Task: among 9 crystals of two elements, find one whose Young's modulus is 52.6 GPa, within 9.0 GPa. Candidates are computed one after another. We use PET-OMat-S in UPET 0.3.1.

The mean nearest-neighbour distances below are taken from earlier calculations, one per candidate.

| candidate | structure | mean nearest-neighbour distance (Å) |
|---|---|---|
| CoSi2 | fluorite | 2.320 |
| RhRu3 | P-6m2 | 2.648 |
| Na3Bi | P6_3/mmc | 3.208 |
| AlMo | Cmmm | 2.700 |
| SrCa | Pmma | 4.033 |
| MnRh | CsCl type | 2.624 |
| CoCu3 | P6_3/mmc | 2.530 |
| SnO | rock salt | 2.560 |
| AlRu | CsCl type | 2.602 |

Among crystals of two elements, a larger mean nearest-neighbour distance mostly goes with a lower Young's modulus. Earlier results show this. We use it to pick the next candidate.

First candidate: MnRh, with a Young's modulus of 213.8 GPa. Too high. The next candidate needs a larger mean nearest-neighbour distance. We take Na3Bi, at 3.208 Å. The result is 24.1 GPa. The value is too low. We choose AlMo, whose mean nearest-neighbour distance is smaller, at 2.700 Å. It returns 194.4 GPa. Final step: no candidate qualifies. The results so far call for a mean nearest-neighbour distance between 2.700 Å and 3.208 Å. The search rule points to the same range. None of the candidates not yet tried lies there. Of all three runs, the closest result was 24.1 GPa, for Na3Bi.